One at a time, 10 crystals of three elements are examined with r2SCAN in VASP to find a crystal whose Young's modulus comes to 299 GPa, within 10 GPa. For each candidate, the volume per atom is already known from previous calculations:

| candidate | structure | volume per atom (Å³) |
|---|---|---|
| Mg3AsP | Pmm2 | 22.76 |
| Y2CdSe4 | spinel | 28.85 |
| SiGeO4 | Cmmm | 8.55 |
| VInO4 | Cmcm | 13.61 |
| KFeF3 | cubic perovskite | 13.67 |
| RbIO3 | R3m | 18.56 |
| SrFeO3 | cubic perovskite | 11.27 |
| AlIn4Sb5 | I-4m2 | 34.01 |
| Al4AsP3 | I-42m | 21.05 |
| GeSnS4 | P222_1 | 26.35 |

Previous results for crystals of three elements reveal that the volume per atom and the Young's modulus tend to move in opposite directions, those with a larger volume per atom mostly having a lower Young's modulus. This helps to narrow the search.

1. The first candidate is RbIO3, whose Young's modulus comes out as 43 GPa.
2. The result falls short of the target, and the search turns to a smaller volume per atom. The choice is SiGeO4, at 8.55 Å³, which yields 452 GPa.
3. The target should lie near a volume per atom of 12.29 Å³, by a straight line through the last two results. SrFeO3 has 11.27 Å³, the nearest value left. The calculation gives 257 GPa.

After three runs, the search closes without a match. Taken together with the rule that guided it, the results point to a crystal whose volume per atom lies between 8.55 Å³ and 11.27 Å³, yet none of the remaining candidates falls in that range. The nearest result was that of SrFeO3, at 257 GPa.